Searching crystals that contain tin for a target mean nearest-neighbour distance

The aim is to find, among 12 crystals that contain tin, one with a mean nearest-neighbour distance of 2.6070 Å, within a tolerance of 0.0400 Å. The calculations use vdW-DF-cx in SIESTA and are done one candidate at a time. The mean atomic mass of each candidate is already known and is listed below.

| candidate | mean atomic mass (u) |
|---|---|
| Hf2SiSnO8 (Pmm2) | 52.65 |
| NiRuSn8 (I-4c2) | 110.94 |
| GeSnSe2 (Cm) | 87.32 |
| Ge2SnPb (P-4m2) | 117.79 |
| CaLi4CdSn2 (R-3m) | 52.21 |
| TiSiSnC (Pmm2) | 51.67 |
| ZnSnN2 (P-6m2) | 53.03 |
| SrSnO3 (cubic perovskite) | 50.87 |
| Cu2AgSn (P3m1) | 88.42 |
| LiNi2Sn (Heusler) | 60.76 |
| Rb2SnCl6 (Fm-3m) | 55.82 |
| Mg4SiSnO8 (F-43m) | 26.57 |

For crystals that contain tin, earlier results suggest that a higher mean atomic mass usually comes with a larger mean nearest-neighbour distance, and the search follows this.

Starting with Hf2SiSnO8, we obtain 1.8054 Å.

The value lies below the target. The next candidate, NiRuSn8, has a higher mean atomic mass of 110.94 u and yields 2.7321 Å.

The result lies above the target, so the search moves to a lower mean atomic mass. Cu2AgSn, at 88.42 u, gives 2.6166 Å.

The search therefore ends with this crystal.